The aim is to find, among 13 crystals that contain hafnium, one with a density of 6.490 g/cm³, within 0.100 g/cm³. Candidates are calculated one by one with PBE+D3(BJ) in VASP 6.6.1.

Known mean atomic masses of the candidates:

\begin{tabular}{lr}
\hline
candidate & mean atomic mass (u) \\
\hline
HfSn4S10 (P-3m1) & 64.93 \\
ZrHfTiSe6 (P3m1) & 87.93 \\
HfPt2TeS5 (Cm) & 95.17 \\
HfSb2H2O6 (P-3m1) & 47.27 \\
ZrHfTa2Te8 (P2/m) & 137.70 \\
Hf4Te3SeS4 (Cm) & 108.66 \\
ZrHf2Se3S3 (Cm) & 86.81 \\
HfTiS4 (P3m1) & 59.10 \\
HfTeSe (P3m1) & 128.35 \\
Hf2Br3Cl3 (P-62m) & 87.88 \\
ZrHf3S8 (P-3m1) & 73.60 \\
Hf2SnSe6 (P-3m1) & 105.50 \\
HfReWMoSe8 (Pmm2) & 106.35 \\
\hline
\end{tabular}

Within crystals that contain hafnium, earlier results indicate that the density is mostly higher where the mean atomic mass is higher. This guides which candidate comes next. The search starts with HfTeSe, which gives 8.052 g/cm³. A lower mean atomic mass should lower the result, so HfPt2TeS5 (95.17 u) follows and gives 7.655 g/cm³. Too high, so the search moves to a lower mean atomic mass and takes ZrHf3S8 (73.60 u), which yields 5.661 g/cm³. The last two results, joined by a straight line, place the target at a mean atomic mass of about 82.57 u. ZrHf2Se3S3, at 86.81 u, is nearest and gives 6.260 g/cm³. By a linear estimate from the last two results, the target lies near a mean atomic mass of 91.88 u. The closest candidate left is ZrHfTiSe6 (87.93 u), which yields 6.363 g/cm³. After five runs, the search stops without a result. The results and the search rule place the wanted mean atomic mass between 87.93 u and 95.17 u. None of the untried candidates lies in this interval. The nearest value came from ZrHfTiSe6: 6.363 g/cm³.